Which pressure brings the density of Zr3N4 (Fd-3m) to a set value

Using PBEsol in the unnamed code, we calculate the density of Zr3N4 (Fd-3m) at several values of the pressure until it reaches 6.09 g/cm³, within 0.02 g/cm³. Here the available settings are -2, -1, 0, 0.3, 0.7, 1.5, 3, 5, 7.5 and 10 GPa, and results exist for no others.

The search opens with a run at 0 GPa, which gives 5.84 g/cm³.

As the value we have is too low, we use the fact that pressure raises the density to decide where to go next. This points to 0.3 GPa, for which the calculation gives 5.85 g/cm³.

On a straight line through the last two points, the target lies at about 7.50 GPa. The closest setting we can use is 7.5 GPa, and there the result is 6.04 g/cm³.

Drawing a straight line through the last two results, we expect the target near 9.39 GPa. We therefore run at 10 GPa, the closest available setting, and obtain 6.10 g/cm³.

With this result inside the tolerance, the search is finished.